### Lattice parameter c of GaAlP2 (R3m) as a function of pressure

Aim: find the pressure at which GaAlP2 (R3m) has a lattice parameter c of 18.89 Å, within 0.02 Å. Method: r2SCAN, run in GPAW 26.7.0. The available settings are 0, 1.5, 3 and 6 GPa, and no others.

First run at 0 GPa: the result is 18.98 Å. 1.5 GPa is tried next because the value so far is too high and pressure usually shortens the lattice parameters. The result is 18.88 Å. The run at 1.5 GPa gives 18.88 Å, which meets the target of 18.89 Å. By interpolation, the setting for exactly 18.89 Å is about 1.35 GPa.